# Setting the biaxial strain in the (0001) plane to obtain a given Fermi velocity for HfWSiC (R3m)

For HfWSiC (R3m), we search for the biaxial strain in the (0001) plane that gives a Fermi velocity of 4.16 ×10⁵ m/s, within 0.01 ×10⁵ m/s, using PBEsol as implemented in SIESTA. We compute this quantity only at -3, -2, -1 and 0 %.

Starting at 0 %, we obtain a value of 3.92 ×10⁵ m/s.

Because the first run sits at an extreme setting and its value falls short of the target, every remaining candidate lies on one side. The next run uses −2 % and yields 4.07 ×10⁵ m/s.

A straight line through the last two runs reaches the target at about −3.2 %. The nearest available setting, −3 %, gives 4.15 ×10⁵ m/s.

The result meets the tolerance, and no further runs are needed.